# Searching among crystals of space group Imm2 for a given formation energy

Which of 14 crystals of space group Imm2 has a formation energy of -1.492 eV/atom, within 0.090 eV/atom? The formation energy is calculated with PBE in the unnamed plane-wave code, one candidate at a time. For each candidate, the volume per atom is known from earlier calculations:

| candidate | volume per atom (Å³) |
|---|---|
| KLaHf2O6 | 13.99 |
| ZrNb2V2N5 | 10.36 |
| AlGaInAs3 | 25.47 |
| InAsTeS2 | 31.52 |
| HfNbSiO6 | 9.93 |
| Al2Ga2InP5 | 21.91 |
| TaNb2CN2 | 11.05 |
| SiGe | 21.97 |
| InBiTeS2 | 39.25 |
| Zn3CdHgSe5 | 26.04 |
| Mg2ZnCd4HgTe8 | 34.96 |
| InSbTeS2 | 34.47 |
| CsGaBrF2 | 30.42 |
| GeSnO4 | 11.16 |

In earlier results for crystals of space group Imm2, volume per atom and formation energy mostly rise together, a larger volume per atom coming with a higher formation energy. The next candidate is chosen accordingly. The search starts with InSbTeS2: -0.152 eV/atom. This is more than the target, which points toward a smaller volume per atom. Al2Ga2InP5, with 21.91 Å³, gives -0.462 eV/atom. This is above the target. A candidate with a smaller volume per atom should help, and GeSnO4 has one, at 11.16 Å³. Its result is -1.555 eV/atom. That meets the target of -1.492 eV/atom, and the search stops after three runs.